Searching crystals that contain tellurium for the desired band gap

The aim here is to find which of 8 crystals that contain tellurium has a band gap of 1.55 eV within 0.06 eV, calculating the band gap with r2SCAN in VASP for one candidate at a time. For every candidate, the table below gives the mean atomic mass, which was known beforehand.

| candidate | structure | mean atomic mass (u) |
|---|---|---|
| Hg4TeSe2S | Cm | 140.0 |
| Mg3TeSe2 | P3m1 | 59.7 |
| CdCu2SiTe4 | I-4 | 97.2 |
| Zn8Te7Se | Pmm2 | 93.5 |
| CdPb2Te3 | P-3m1 | 151.6 |
| Zn4Cd2SnPbTe8 | Pm | 114.6 |
| Cd2TeS | P6_3mc | 96.1 |
| Cu2HgSnTe4 | Ama2 | 119.6 |

Among crystals that contain tellurium, a higher mean atomic mass has mostly gone along with a smaller band gap in earlier results, which served as a guide in this search. For Cu2HgSnTe4, the first candidate, the calculated band gap is 0.00 eV. As the result falls short of the target, Mg3TeSe2, with a lower mean atomic mass of 59.7 u, is calculated next and gives 2.26 eV. To bring the value down, the search moves to a higher mean atomic mass and takes Cd2TeS (96.1 u), which gives 0.46 eV. Since the result lies below the target, the next candidate has a lower mean atomic mass. It is Zn8Te7Se, at 93.5 u, and it gives 1.53 eV. This crystal meets the target within the tolerance and ends the search.